**Search for the biaxial strain in the (0001) plane that yields a target minimum direct gap in WTeSe (P-6m2)**

The biaxial strain in the (0001) plane at which the minimum direct gap of WTeSe (P-6m2) reaches 0.589 eV, within 0.010 eV, is determined from r2SCAN calculations performed with GPAW 26.7.0. Structural relaxation was performed separately, using rev-vdW-DF2, before the properties were computed. No settings other than -1, -0.5, 0, +0.5 and +1 % were available for the calculations.

A value of 0.659 eV results from the initial calculation at 0 %.

Being too high, this value is followed by a second run at +0.5 %, which is needed to determine the direction of change and gives 0.595 eV.

This result is within the tolerance, so the search was concluded.